The question addressed was at what strain along [0001] under uniaxial stress the maximum zone-centre phonon frequency without LO shift of Zr (hcp) would be 150.82 cm⁻¹, with a tolerance of 0.40 cm⁻¹. It was answered by a series of PBE calculations in SIESTA. Only the settings -0.5, 0, +0.5 and +1 % were accessible to the calculations.

A first calculation was carried out at 0 % and gave 156.02 cm⁻¹.

This was higher than the target. A single result did not show in which direction to move, so the calculation was repeated at -0.5 %, which gave 158.86 cm⁻¹.

Drawing a straight line through the two most recent results gave an estimate of about +0.92 %. At +1 %, the nearest setting available, the value was 150.72 cm⁻¹.

This value satisfied the tolerance set for the target, and the search finished after three runs in total.